Target for Al3GaO6 (R3): density of 4.500 g/cm³, tolerance 0.010 g/cm³. The setting varied is biaxial strain in the (0001) plane. Calculations use PBEsol in VASP. Runs are possible only at -1, 0, +1 and +2 %.

At 0 % the result is 4.631 g/cm³. As stretching a crystal usually lowers its density, a value that is too high calls for a step toward +1 %. That run gives 4.565 g/cm³.

The last two runs put the target at about +2.0 % on a straight line. The closest setting, +2 %, gives 4.501 g/cm³. That meets the target of 4.500 g/cm³ within tolerance. Search closed after three runs.

All runs described above are listed below in the order they were made.

| strain (%) | density (g/cm³) |
|---|---|
| 0 | 4.631 |
| 1 | 4.565 |
| 2 | 4.501 |